# Screening crystals that contain tungsten for a target formation energy

The task is to identify, among 13 crystals that contain tungsten, a crystal whose formation energy equals -0.589 eV/atom within 0.020 eV/atom. Calculations are performed with PBE+D3(BJ) in VASP 6.6.1 for one candidate at a time.

Earlier calculations provide the mean nearest-neighbour distance for every candidate, and these values are collected in the table below.

| candidate | mean nearest-neighbour distance (Å) |
|---|---|
| VWS4 (Cm) | 2.354 |
| ReWS4 (R3m) | 2.401 |
| ReWMo2Se8 (Pmm2) | 2.522 |
| HfWSe2S2 (P-6m2) | 2.541 |
| WMo3TeS7 (Pm) | 2.432 |
| W2SeS3 (Pmn2_1) | 2.428 |
| WAsI (P-6m2) | 2.674 |
| VW3Se8 (P3m1) | 2.521 |
| W4Se7S (P3m1) | 2.515 |
| TaW3S8 (P-6m2) | 2.421 |
| W4SeS7 (Pm) | 2.417 |
| NbW3Se4S4 (R3m) | 2.454 |
| TiWSe4 (P-6m2) | 2.543 |

For crystals that contain tungsten, earlier results indicate that a larger mean nearest-neighbour distance mostly comes with a higher formation energy, so the next candidate is picked accordingly. We begin with WAsI, and the calculation gives 0.306 eV/atom. The result is above the target, so we continue with NbW3Se4S4, a candidate with a smaller mean nearest-neighbour distance (2.454 Å), and obtain -0.814 eV/atom. By a straight line through the last two results, the target lies near a mean nearest-neighbour distance of 2.498 Å. W4Se7S comes closest among the rest (2.515 Å) and gives -0.599 eV/atom. After three runs, W4Se7S is found to meet the target of -0.589 eV/atom, with a value of -0.599 eV/atom.